The target was a lattice parameter a of 3.9921 Å, within 0.0300 Å. The candidates were 11 crystals with the wurtzite structure. I calculated one at a time, with PET-OMAD-S in UPET 0.3.1. Here are the candidates with their known mean atomic masses:

```
candidate  mean atomic mass (u)
InN                        64.4
CdO                        64.2
HgSe                      139.8
ZnSe                       72.2
GaSb                       95.7
HgS                       116.3
CdSe                       95.7
CuI                        95.2
LiCl                       21.2
CuBr                       71.7
GaN                        41.9
```

Among crystals with the wurtzite structure, a higher mean atomic mass mostly goes with a larger lattice parameter a. That guides the choice here. The first run was for GaN. It gave a lattice parameter a of 3.1831 Å. That is too low, so I picked a crystal with a higher mean atomic mass: HgS, at 116.3 u. It gave 4.1540 Å. The result was above the target. So I went to a lower mean atomic mass and chose GaSb (95.7 u). That gave 4.3062 Å. GaSb went the wrong way, despite the rule of thumb. Mean atomic mass clearly isn't the whole story. The search continued. Being too high, this led us to a candidate with a lower mean atomic mass, namely InN (64.4 u), for which the calculation gives 3.5403 Å. A straight line through the last two results puts the target at a mean atomic mass of about 82.9 u. Of those left, ZnSe comes nearest, at 72.2 u. It gave 3.9758 Å. This one fits, so I stopped here.